Among 10 sheets that contain sulfur, we look for a minimum direct gap of 1.080 eV, allowing a tolerance of 0.040 eV. The minimum direct gap is computed with PBE+D3(BJ) in the unnamed plane-wave code, one candidate at a time. The mean nearest-neighbour distance of each candidate is known from earlier calculations and is listed in the following table.

```
candidate	form	mean nearest-neighbour distance (Å)
W2MoSeS5	single layer	2.42
WSeS	parallel, S over a hollow	2.45
PtSeS	single layer	2.44
Cu2WS4	2 layers	2.26
Mo3TeSeS4	3 layers	2.44
WMo2S6	2 layers	2.40
Ga3SeS2	3 layers	2.37
Sn4Se7S	2 layers	2.69
Hf2Se3S	single layer	2.62
GeSn2Se5S	2 layers	2.60
```

The choice of the next candidate follows a tendency seen in earlier results for sheets that contain sulfur, where a larger mean nearest-neighbour distance mostly goes with a smaller minimum direct gap.

A first calculation for Ga3SeS2 yields 1.577 eV. Since the result is too high, the next candidate should have a larger mean nearest-neighbour distance. We choose WSeS, with 2.45 Å, and obtain 1.089 eV. The search thus ends with this crystal, which meets the target within the tolerance.